We search for the pressure that brings the lattice parameter a of Si3Ge2Sn3C4 (P3m1) to 3.319 Å, with a tolerance of 0.002 Å. Each run uses r2SCAN+rVV10 in the unnamed code. The calculations can be set up for the following settings and no others: 0, 1, 2, 3 and 4 GPa.

The first run, at 0 GPa, gives 3.359 Å. The value so far is too high. Since pressure usually shortens the lattice parameters, the next run uses 2 GPa. It gives 3.338 Å. Fitting a straight line to the last two results puts the target near 3.8 GPa. The run at 4 GPa, the nearest setting, gives 3.319 Å. The result lies within the tolerance, and the target of 3.319 Å is met after three runs.